## Looking through crystals that contain selenium for a crystal of the right band gap

Here the search is over 10 crystals that contain selenium for a band gap of 0.667 eV, allowing 0.020 eV. The calculations are done one at a time with rSCAN in GPAW. For the structures themselves, a relaxation with r2SCAN+D3(BJ) was done first, and these calculations start from it. Each candidate's mean atomic mass is known beforehand and shown below.

```
candidate    structure  mean atomic mass (u)
MoSeS               Cm                  69.0
GaIn3Se4            Pm                  91.3
In8Te3Se3S2         Pm                 100.1
Ga7InSe7S         P3m1                  74.2
Bi3SbTe4Se2         Pm                 141.7
Ga4In4Se7S        P3m1                  82.7
ZrHfTe2Se2       P-3m1                 113.8
Sc3SbTe4Se2         Pm                  92.5
Hf3Se5S           P31m                 106.9
CdSe          P6_3/mmc                  95.7
```

For crystals that contain selenium, earlier results show that those with a higher mean atomic mass mostly have a smaller band gap. That helps decide which candidate to try next.

Starting with Sc3SbTe4Se2, the calculated band gap is 0.804 eV. The value is above the target. A crystal with a higher mean atomic mass is needed, so I took In8Te3Se3S2 (mean atomic mass of 100.1 u), and it gives 0.670 eV. This crystal matches the target within tolerance, which ends the search.